## On the biaxial strain in the (001) plane required for a given in-plane stress of HfTiFe2H2 (Amm2)

For HfTiFe2H2 (Amm2), the biaxial strain in the (001) plane is sought at which the in-plane stress equals −1.755 GPa within a tolerance of 0.400 GPa. The calculations are done with PET-OMat-S in UPET. Runs are possible at -1.6, -0.8, +0.8 and +1.6 %, and at no intermediate or other setting.

A first run is made at +1.6 %. It gives 3.598 GPa. The current value is too high. It is known that more stretching needs more tensile stress, so the search continues with +0.8 %, which yields 2.000 GPa. A straight line through the last two runs reaches the target at about −1.08 %. The nearest available setting is −0.8 %, which gives −1.941 GPa. The target is thus met within the tolerance, and the search concludes after three runs.